At which biaxial strain in the (001) plane does the strain normal to the plane of Ni2CuAg3Sn2 (P-4m2) come to 2.770 %, within 0.300 %? Calculations with PBEsol in VASP are used to answer this. No runs can be made at settings other than -1.6, -0.8, +0.8 and +1.6 %.

Starting at -0.8 %, the result is 1.192 %. So far the result is too low. It is known that a crystal that is stretched in a plane usually gets thinner across it. This points to -1.6 % as the next setting, and it gives 2.576 %. The value falls inside the tolerance, which ends the search.